# Finding the thickness of a film with (11-20) faces that gives CdS (NiAs type) a chosen ionisation energy

The question is which thickness of a film with (11-20) faces brings the ionisation energy of CdS (NiAs type) to 6.151 eV, within 0.020 eV. Runs with PBE in Quantum ESPRESSO 7.5 are used to find it. Runs could be carried out at 3.8, 7.6, 11.5 and 15.3 Å and at no other setting.

The search begins at 15.3 Å, which gives 5.990 eV.

The first run was made at an extreme setting. Its result was too low. This left only the settings on one side as candidates. The next choice was 11.5 Å, which gave 6.150 eV.

This result lies within the tolerance, so the search ends here.